Using GPAW 26.7.0 with WC, we determine the biaxial strain in its plane at which the band gap of PbSnS2 (single layer) comes to 1.299 eV, allowing a tolerance of 0.009 eV. Prior to these calculations, the structures were relaxed with PBE. Runs are limited to -0.75, 0, +0.75 and +1.5 %, and no intermediate settings are available.

The initial calculation at 0 % yields 1.357 eV. The value exceeds the target. Since one run alone does not indicate the direction, we try +1.5 % next and obtain 1.481 eV. From the last two runs, a linear estimate puts the target at roughly -0.70 %. The run at -0.75 %, the nearest available setting, gives 1.297 eV. This agrees with the target of 1.299 eV within the tolerance, and the search ends after three runs.